Picking a crystal by ionisation energy from among films that contain indium

Which of these 12 films that contain indium has an ionisation energy of 5.57 eV? We accept anything within 0.03 eV and check candidates one by one with PBE calculations in GPAW.

Each candidate's mean nearest-neighbour distance is already known from earlier calculations, and the table collects them:

| candidate | crystal structure | film | mean nearest-neighbour distance (Å) |
|---|---|---|---|
| AlInS3(11-20) | R3c | 9.5 Å | 2.35 |
| Ga2InAs3(11-20) | P3m1 | 4.2 Å | 2.48 |
| In2SbP(11-20) | P3m1 | 6.7 Å | 2.63 |
| InAlN2(11-20) | P3m1 | 8.3 Å | 1.93 |
| AlIn2Sb3(100) | I-4m2 | 6.9 Å | 2.78 |
| InBP2(11-20) | R3m | 7.4 Å | 2.10 |
| GaInAs2(010) | Cm | 4.2 Å | 2.50 |
| GaIn2Sb2As(11-20) | P3m1 | 4.5 Å | 2.64 |
| AlIn2As3(11-20) | P3m1 | 6.4 Å | 2.56 |
| AlInAsP(11-20) | R3m | 4.1 Å | 2.41 |
| Al2In2BP5(010) | Cm | 3.8 Å | 2.19 |
| In3As2P(11-20) | P3m1 | 4.3 Å | 2.57 |

We can use a trend from earlier results: among films that contain indium, when the mean nearest-neighbour distance goes up, the ionisation energy mostly goes down. So when the ionisation energy should be lower, we pick a candidate whose mean nearest-neighbour distance is larger. The first candidate is In2SbP(11-20), which gives 5.02 eV. As the result falls short of the target, AlInS3(11-20), with a smaller mean nearest-neighbour distance of 2.35 Å, is calculated next and gives 6.18 eV. Linearly, the last two results point to a mean nearest-neighbour distance near 2.50 Å. The closest candidate still open is GaInAs2(010) at 2.50 Å, which gives 5.17 eV. If we draw a straight line through the last two points, the target sits near a mean nearest-neighbour distance of 2.44 Å. The nearest remaining candidate is AlInAsP(11-20), at 2.41 Å, which gives 5.57 eV. This result is close enough to 5.57 eV, which makes it the crystal we were after.